I want to know at what pressure the lattice parameter a of ZnSn3O4 (P4mm) comes to 5.265 Å, within 0.007 Å, and I determine this from PBE+D3(BJ) calculations run in GPAW 26.7.0. Runs are available only at 0, 1.5, 3 and 6 GPa.

Starting point: 0 GPa, with a result of 5.409 Å.
It is known that pressure usually shortens the lattice parameters. The value I have is too high, so I stepped to 3 GPa on the appropriate side and obtained 5.337 Å.
The straight line through the last two results meets the target at about 6.0 GPa. At 6 GPa, the closest setting, the result is 5.262 Å.
That is within tolerance, so I stopped there.